## Searching among crystals that contain lithium for a chosen minimum direct gap

Here we search among 12 crystals that contain lithium for a crystal with a minimum direct gap of 0.85 eV, give or take 0.20 eV. Each candidate is calculated separately with PBE in FLEUR MaX-R8.1. The geometry of each crystal was taken from a previous relaxation, which used r2SCAN as its method.

Before calculating anything, we collect the known mean atomic mass of every candidate in a table.

| candidate | structure | mean atomic mass (u) |
|---|---|---|
| Li2Te | antifluorite | 47.16 |
| Li3SbS4 | I-43m | 33.85 |
| Li3Sb | Fm-3m | 35.65 |
| LiAgCl2 | R-3m | 46.43 |
| LiNbO2 | P6_3/mmc | 32.96 |
| LiZnSb | P6_3mc | 64.69 |
| LiF | rock salt | 12.97 |
| LiBr | rock salt | 43.42 |
| Li6BiSb | R-3m | 46.55 |
| LiAsSe2 | Cc | 59.95 |
| LiAsSe2 | R-3m | 59.95 |
| Li3AuO | Pm-3m | 46.76 |

A helpful pattern comes from earlier results for crystals that contain lithium: when the mean atomic mass is higher, the minimum direct gap is mostly smaller. We use this to decide where to look.

The first candidate is Li3SbS4, and the calculation gives a minimum direct gap of 1.91 eV. To bring the value down toward the target, we pick a crystal with a higher mean atomic mass, namely LiBr with 43.42 u. It yields 5.05 eV. For LiBr the rule of thumb fails, since the value moved away from the target. We keep in mind that the mean atomic mass is not all that counts and continue. Since the result is too high, the next candidate should have a higher mean atomic mass. LiZnSb, at 64.69 u, gives 0.45 eV. That falls short of the target, so we move to a lower mean atomic mass and calculate LiAsSe2 (Cc) (59.95 u). The result is 0.84 eV. Since this result falls within the tolerance, we have found the crystal that matches 0.85 eV, after four runs.